We want to find the biaxial strain in the (0001) plane at which HfSe2 (CdI2 type) has a density of 7.798 g/cm³, with a tolerance of 0.020 g/cm³. To do this, we run PET-MAD-S 1.6+D3(BJ) calculations in UPET 0.3.1 at several settings. The available settings are -3, -2, -1 and 0 %. Any answer therefore has to be one of these values.

At 0 %, the starting point, the calculation yields 7.422 g/cm³. The result so far is too low. Since stretching a crystal usually lowers its density, the next setting should lie on the side that corrects this, so we ran −2 %, which gave 7.682 g/cm³. The last two runs define a straight line, and it meets the target at about −2.9 %. Since −3 % is the nearest setting we can use, we run there and find 7.810 g/cm³. That is close enough to the target of 7.798 g/cm³, and no further runs were needed. In total the search took three runs.